# Finding the right share of V replaced by Ta for a chosen lattice parameter c in VB2 (P6/mmm)

We look for the share of V replaced by Ta that gives VB2 (P6/mmm) a lattice parameter c of 3.2210 Å, within 0.0200 Å. Each run is a PET-MAD-S 1.6 calculation in UPET 0.3.1. Runs were possible at a fixed set of settings only. These were 0, 33.3, 66.7 and 100 %.

A first calculation at 100 % gives 3.3173 Å. A value that is too high at an end of the range leaves just one direction to go. So the search moves to 66.7 %. This run gives 3.2199 Å. That is within the tolerance, and the search ends.